The target is a minimum direct gap of 0.86 eV for YN (rock salt), with a tolerance of 0.01 eV. The strain along [110] under uniaxial stress is varied between runs, each calculated with r2SCAN in VASP. The structures used here are those obtained earlier by relaxation with PBEsol. At settings other than -4.5, -3, -1.5 and 0 %, no runs could be done.

At 0 %, the first calculation yields 0.94 eV.

The first run was made at one end of the available range of settings, and its value was too high. Only settings on one side therefore remain, and the next run, at -1.5 %, gives 0.86 eV.

With this value the tolerance is met, and the search is complete.